I wanted one of 11 crystals of space group Pmmm with a minimum direct gap of 3.8 eV, within 0.2 eV. The candidates were calculated one by one with HSE06@PBE in GPAW. Before these calculations, the structures had been relaxed with PBEsol, which is another method. The table lists the mean atomic mass of each candidate, which was known beforehand:

```
candidate,mean atomic mass (u)
Cs2Pb2Br3Cl3,102.63
Si3GeO8,23.74
Mg3ZnF8,24.19
KNaTaNbO6,43.19
Hf2SiGeO8,48.81
NaZnHCl2,32.06
NaZnHF2,25.47
NaZnHI2,68.64
KMgHBr2,44.84
BaSrZrHfO6,59.07
NaZnHBr2,49.84
```

Among crystals of space group Pmmm, the earlier data show mean atomic mass and minimum direct gap mostly moving in opposite directions: a higher mean atomic mass usually means a smaller minimum direct gap. The choice of candidates follows that.

I started with Cs2Pb2Br3Cl3, which gives 2.1 eV.

Too low means going to a lower mean atomic mass. For NaZnHI2 (mean atomic mass 68.64 u) the result is 1.9 eV.

NaZnHI2 went in the opposite direction to what the mean atomic mass suggested, so the mean atomic mass is only a rough guide. Since the result is below the target, I picked a crystal with a lower mean atomic mass, KNaTaNbO6 with 43.19 u, and got 3.8 eV.

This crystal fits 3.8 eV, which means the search is over after three runs.